The pressure at which Y2TaN3O (Immm) reaches the wanted density

Our aim was to tune the pressure until the density of Y2TaN3O (Immm) came within 0.03 g/cm³ of 7.78 g/cm³. All runs were done in the chgnet package with CHGNet 0.3.0. The runs were limited to 0, 5, 10 and 15 GPa, so no other settings were available to us.

We started at 0 GPa and got 7.26 g/cm³. Since pressure raises the density and our value was too low, it made sense to try 10 GPa next. That run gave 7.62 g/cm³. The linear estimate from the last two runs is about 14.4 GPa. We used 15 GPa, the nearest available setting, which gives 7.76 g/cm³. That is within the tolerance, so the search stops here.